One candidate at a time, the maximum zone-centre phonon frequency without LO shift of 11 crystals of space group P4/mmm that contain palladium is calculated with MACE-MPA-0 in MACE 0.3.16 until one lies within 6 cm⁻¹ of 236 cm⁻¹. The following table gives the mean atomic mass of each candidate, which is already known.

| candidate | mean atomic mass (u) |
|---|---|
| Ni3PdSi8 | 42 |
| Fe2NiPd | 69 |
| Ga6AgPd | 79 |
| CuPd2Sn | 99 |
| AuPd2Sn | 132 |
| Rb2PdCl4 | 60 |
| FeNiPd2 | 82 |
| NiPd | 83 |
| CoPdSn4 | 107 |
| AgPd2Sn | 110 |
| MnCoPd6 | 94 |

Among crystals of space group P4/mmm that contain palladium, a higher mean atomic mass has mostly gone with a lower maximum zone-centre phonon frequency without LO shift in earlier results. The choice of candidates follows this trend. First in line is CuPd2Sn, whose maximum zone-centre phonon frequency without LO shift is 183 cm⁻¹. The value lies below the target, so the search turns to a lower mean atomic mass and takes Ga6AgPd, at 79 u. This gives 235 cm⁻¹. After two runs, Ga6AgPd reaches 235 cm⁻¹ and so meets the target of 236 cm⁻¹.